Searching crystals that contain phosphorus for a chosen formation energy

Which of 8 crystals that contain phosphorus has a formation energy of -0.349 eV/atom, within 0.060 eV/atom? We calculate the formation energy one candidate at a time with PBE in SIESTA 5.4.2. Earlier calculations give the volume per atom of each candidate, as the following table lists.

| candidate | volume per atom (Å³) |
|---|---|
| Al3Ga2InP5N (Cm) | 20.031 |
| GaIn4As3P2 (R3m) | 27.531 |
| Al2SbP (R3m) | 25.634 |
| LiFePO4 (R-3) | 11.765 |
| Ca2InPO2 (I4/mmm) | 18.409 |
| AlGa2P3 (Cmc2_1) | 21.235 |
| Al3As2P (Imm2) | 22.822 |
| ScPO4 (I4_1/amd) | 10.826 |

Among crystals that contain phosphorus, a larger volume per atom mostly goes with a higher formation energy, according to earlier results. This guides our choice of candidates.

The search begins with LiFePO4 and obtains -1.902 eV/atom. Since the value is too low, we choose AlGa2P3, with a larger volume per atom of 21.235 Å³, and obtain -0.484 eV/atom. A linear estimate from the last two results suggests a volume per atom of roughly 22.137 Å³. The closest remaining candidate is Al3As2P (22.822 Å³), which yields -0.550 eV/atom. Contrary to the rule, Al3As2P lands further from the target, so other factors besides the volume per atom matter. We continue. Since the value is too low, we choose Al2SbP, with a larger volume per atom of 25.634 Å³, and obtain -0.325 eV/atom. That matches the target -0.349 eV/atom within the tolerance, and the search stops at this crystal after four runs.